### Finding the strain along [010] under uniaxial stress that sets the maximum zone-centre phonon frequency without LO shift of BaTiO3 (Amm2)

The task is to find the strain along [010] under uniaxial stress at which BaTiO3 (Amm2) has a maximum zone-centre phonon frequency without LO shift of 582.0 cm⁻¹, within 2.0 cm⁻¹. Each trial is a PET-OMat-S calculation in UPET. The settings at which a run can be made are -1.5, 0, +1.5 and +3 %, and none besides.

A first calculation at 0 % yields 556.9 cm⁻¹. The result falls short of the target, and one run gives no sense of direction, so the next trial is at +1.5 %. It returns 568.2 cm⁻¹. The straight line through the last pair of points crosses the target at about +3.3 %, so the next run is at +3 %, the nearest setting. It yields 582.6 cm⁻¹. This lies within the tolerance, so we are finished after three runs.